The exercise asked which of 12 crystals that contain lithium had an elastic constant C12 of 87.7 GPa, within 3.0 GPa. The elastic constant C12 was calculated with MACE-MPA-0 in MACE 0.3.16, one candidate at a time.

The volume per atom of each candidate was already known from earlier calculations and is listed below.

```
candidate   structure  volume per atom (Å³)
SrLiSn       P6_3/mmc                28.955
Li2TaSbO6         R-3                10.904
LiMg        CsCl type                20.313
RbLi2Sb       Heusler                25.042
LiInS2            R3m                21.012
Li2Ag             R3m                17.806
LiRhO2           R-3m                 9.784
Na2LiSbO4       P-6m2                13.417
LiGa4Fe6         R-3m                13.377
Li4ZnIn2Co        R3m                16.058
NaLiIn2O2      P4/mmm                15.385
Li2ZrMoO6          R3                11.260
```

For crystals that contain lithium, earlier results indicated that a larger volume per atom mostly went with a lower elastic constant C12. We used this to choose among the candidates. The search started with LiRhO2. Its elastic constant C12 was 115.6 GPa. Since the last result was too high, a candidate with a larger volume per atom was taken. For Na2LiSbO4 (13.417 Å³), 89.0 GPa was obtained. With the value inside the tolerance around the target of 87.7 GPa, this crystal was the answer, found after two runs.